Search among 8 crystals that contain aluminium for a Young's modulus of 104.6 GPa, tolerance 8.0 GPa. Each candidate run separately with PET-MAD-S 1.6+D3(BJ) in UPET.

Below is the volume per atom for every candidate, taken from earlier calculations.

```
candidate           volume per atom (Å³)
Al10GaBN12 (P1)                    9.974
Y6ScAlN8 (C2/m)                   13.364
AlInAsP (P3m1)                    23.936
YScAl4N6 (Pm)                      9.961
Al4N3F3 (C2)                       9.587
Al2PN (P3m1)                      14.717
ZnAlBS4 (I-4)                     18.428
Al2GaIn2Sb5 (Imm2)                30.949
```

Earlier results on crystals that contain aluminium: as the volume per atom rises, the Young's modulus mostly falls. A larger volume per atom usually means a lower Young's modulus. This guides which candidate to try.

Began with Al10GaBN12, which gives 329.2 GPa.

Over target, so larger volume per atom next. Candidate AlInAsP, volume per atom 23.936 Å³. Result: 85.6 GPa.

This is below the target, so a crystal with a smaller volume per atom is next: ZnAlBS4, with 18.428 Å³. It gives 90.7 GPa.

Under target, so smaller volume per atom next. Candidate Al2PN, volume per atom 14.717 Å³. Result: 162.7 GPa.

Result: none. Wanted a crystal with a volume per atom between 14.717 Å³ and 18.428 Å³. This follows from the results so far and the rule that guided the search. No remaining candidate has a value there. ZnAlBS4 was nearest, at 90.7 GPa.